Using PBEsol in VASP, we look for the share of Zr replaced by Al that brings the linear thermal expansion coefficient at 300 K of Zr (fcc) to 8.13 ×10⁻⁶/K, within 0.40 ×10⁻⁶/K. We're limited here, because the only settings available for a run are 0, 25, 50, 75 and 100 %.

The first run is at 100 %, and it comes out at 19.02 ×10⁻⁶/K. The first run lay at the limit of the available settings, and its value is too high. Of the settings left, 50 % is taken next. The result is 9.23 ×10⁻⁶/K. That moved the right way but not far enough, so we go further, to 0 %, and get 7.06 ×10⁻⁶/K. Drawing a straight line through the last two points puts the target near 25 %, so we go to 25 %, the closest available setting, and get 8.25 ×10⁻⁶/K. So we have hit the target of 8.13 ×10⁻⁶/K within the tolerance, and it took four runs in total.

The following table lists each of these runs, from the first one to the last.

```
share replaced (%),linear thermal expansion at 300 K (×10⁻⁶/K)
100,19.02
50,9.23
0,7.06
25,8.25
```